Setting the band gap of BiSI (Pnma) by adjusting the strain along [010] under uniaxial stress

At what strain along [010] under uniaxial stress does BiSI (Pnma) reach a band gap of 1.67 eV, to within 0.01 eV? Calculations with PBEsol+D3(BJ) in GPAW 26.7.0 answer this. Structures were not relaxed in these runs but taken from a prior relaxation with PBE+D3(BJ). The runs are restricted to -1.5, 0, +1.5 and +3 %. No other settings can be used.

The search begins with a run at 0 %, giving 1.64 eV.

That is too low, and a single run does not show which way to go, so a second run is made at -1.5 %. It gives 1.67 eV. This meets the target of 1.67 eV within the tolerance, so no further runs are needed.